For Ta3Si4Ge2 (C222), the share of Ta replaced by Ti is sought at which the lattice parameter a equals 4.8511 Å to within 0.0030 Å. The calculations use optB88-vdW in SIESTA. Only the settings 0, 33.3, 66.7 and 100 % are available for runs.

The first run, at 33.3 %, gives 4.8673 Å. As the value is above the target and one run cannot show the direction, the next run is at 100 %. The result is 4.8382 Å.

A straight line through the last two runs reaches the target at about 70 %. The nearest setting available is 66.7 %, which gives 4.8526 Å. This agrees with the target of 4.8511 Å within the tolerance. The search stops.